Finding the share of Sn replaced by Ge at which SnF2 (P4_12_12) reached a chosen lattice parameter c

The question was at which share of Sn replaced by Ge SnF2 (P4_12_12) would have a lattice parameter c of 8.097 Å, to within 0.010 Å. Calculations with PBE in CP2K were used to answer it. Calculations could be done only for the settings 0, 25, 50 and 75 %, and no values between or beyond these were available.

I started at 50 %, which gave 8.194 Å.

The value was above the target. Since one run could not show the direction, a second run was made at 0 %, which gave 8.349 Å.

A linear estimate from the last two runs put the target at about 81 %. The closest setting available was 75 %, and the run there gave 8.100 Å.

This met the target of 8.097 Å within the tolerance, so the search was complete.